### Dependence of the volume per atom of SiGe15 (P3m1) on the biaxial strain in the (0001) plane

At what biaxial strain in the (0001) plane does the volume per atom of SiGe15 (P3m1) come to 23.78 Å³, within 0.08 Å³? To find out, calculations were run with GFN1-xTB in tblite. Calculations are available only at the settings -2.4, -1.2, 0, +1.2 and +2.4 %.

The first run, at 0 %, gives 24.22 Å³. At this stage the value was too high. It is known that stretching a crystal usually gives it more volume. The search therefore turned to -1.2 %, and the result was 23.83 Å³. Since this value is within the tolerance of the target value, no further runs are needed.